### The band gap of AlP (zinc blende) as a function of shear strain between [110] and [001]

The task is to find the shear strain between [110] and [001] at which AlP (zinc blende) has a band gap of 1.868 eV, to within 0.010 eV. Calculations with r2SCAN, run in VASP 6.6.1, are used for this. Runs can be carried out at 0, +1.2, +2.4 and +3.6 %, and at no other setting.

A first calculation at 0 % gives 1.923 eV. An extreme setting was used first, and the value it produced is above the target. Because no setting lies further out, the search proceeds inward to +2.4 %, which gives 1.801 eV. From a linear estimate based on the last two runs, the target should be reached at roughly +1.1 %. The nearest available setting is +1.2 %, so the next run is made there. It gives 1.867 eV. This agrees with the target of 1.868 eV to within the tolerance, which ends the search after three runs.